At which biaxial strain in the (0001) plane does the maximum atomic spin moment of CoRu3Mo3 (R3m) come to 0.70 μB, within 0.01 μB? This is determined here by calculations with PBEsol, carried out in VASP 6.6.1. Only the settings -1.5, 0, +1.5 and +3 % were available for the runs.

A first calculation at 0 % returns 0.76 μB. The result exceeds the target, and one run is not enough to tell which way to go. At +3 %, the second run yields 0.88 μB. From the last two runs, a linear estimate puts the target at about -1.5 %. The closest setting available is -1.5 %, and there the result is 0.70 μB. This meets the target of 0.70 μB within the tolerance, so the search stops after three runs.